Target: a longitudinal speed of sound of 2.4 km/s, within 0.3 km/s, among 13 crystals of four elements. Candidates are calculated one at a time with PET-OMAD-S in UPET.

Mean nearest-neighbour distance from earlier calculations, by candidate:

```
candidate    structure  mean nearest-neighbour distance (Å)
Ti3WSi2Ge2        Pmm2                                 2.63
Sc6Al3GaN10       Amm2                                 2.12
HgSn2Pb3Te6       C2/m                                 3.12
HfRuWC           P-6m2                                 2.31
Ca4In4Sb3As        R3m                                 2.93
HfTi3Si3Ge          Pm                                 2.51
Sc3AlInN5           Cm                                 2.16
In2Au2Te3S          C2                                 2.55
ZrSi4GeN8        F-43m                                 1.90
Ge6Sn2TeSe7         Pm                                 2.69
AlCuAgPt        P4/mmm                                 2.64
Cs2AgBiI6       P4/mmm                                 3.18
Ti3TaSi2Ge2       Pmmm                                 2.59
```

Among crystals of four elements, a larger mean nearest-neighbour distance mostly goes with a lower longitudinal speed of sound, according to earlier results. The search uses this.

1. HfRuWC is calculated first: 5.1 km/s.
2. Above target. AlCuAgPt, whose mean nearest-neighbour distance is larger at 2.64 Å, gives 4.4 km/s.
3. A candidate with a larger mean nearest-neighbour distance should bring the value down. The next one is Ca4In4Sb3As, whose mean nearest-neighbour distance is 2.93 Å, and it gives 3.9 km/s.
4. Too high. Next is Cs2AgBiI6, with the larger mean nearest-neighbour distance of 3.18 Å, giving 2.4 km/s.

This meets the target. Result: Cs2AgBiI6, 2.4 km/s, after four runs.